At which strain along [0001] under uniaxial stress does the minimum direct gap of Si3Ge (P3m1) reach 0.46 eV, to within 0.01 eV? Calculations with PBEsol+SOC in GPAW answer this. Before these calculations, each structure was relaxed using r2SCAN. Runs are possible only at -1.5, -1, -0.5 and 0 %.

First run at 0 %: the result is 0.59 eV. Since the first run sat at the edge of the available settings and its value was too high, the remaining settings all lie on one side. Of these, -0.5 % is tried next and gives 0.55 eV.

On a linear estimate the target lies at about -1.63 %. The nearest setting that can be used is -1.5 %. It gives 0.46 eV. The result is within the tolerance. The search is complete after three runs.

The runs so far, listed in the order in which they were carried out.

| strain (%) | minimum direct gap (eV) |
|---|---|
| 0 | 0.59 |
| -0.5 | 0.55 |
| -1.5 | 0.46 |